The thickness of a film with (0001) faces at which the density of states near the Fermi level of TiNi3 (P6_3/mmc) reaches 0.9 states/eV per atom, within 0.1 states/eV per atom, is determined from PBEsol calculations performed with Quantum ESPRESSO 7.5. The search was confined to the discrete settings 6.2, 10.3, 14.4 and 18.5 Å.

A value of 1.3 states/eV per atom results from the initial calculation at 6.2 Å. The value from the first run at an extreme setting was found to be too high, which left settings on one side only. 10.3 Å was taken next and gave 0.9 states/eV per atom. The search is concluded at 10.3 Å, where 0.9 states/eV per atom meets the target. Two runs were performed in total.